Search among single layers for a target electron affinity

PBEsol+D3 calculations in SIESTA 5.4.2 are run one candidate at a time to find which of 12 single layers has an electron affinity of 5.20 eV, within 0.06 eV. Relaxation of the structures had been done with PBE+D3(BJ) in advance. The table below lists the band gap of each candidate, taken from earlier calculations.

```
candidate    band gap (eV)
BiSbTeSe2            0.911
Sn3Se2S4             1.223
BiSb5Te6Se3          0.726
BiSbTe3              0.889
As2Te3               0.680
GaTe                 1.597
GaS                  2.526
BiSb3Te6             0.829
BiSb3Te4Se2          0.739
In2Te5               1.067
BiSbS3               0.662
AlB3P2N2             1.668
```

Earlier results for single layers show that those with a larger band gap mostly have a smaller electron affinity, and this guides the choice.

Starting with AlB3P2N2, the electron affinity comes out as 3.79 eV. Too low. Next comes BiSbS3, whose band gap is smaller at 0.662 eV, and it gives 5.20 eV. This matches the target of 5.20 eV within the tolerance, and after two runs the crystal sought has been found.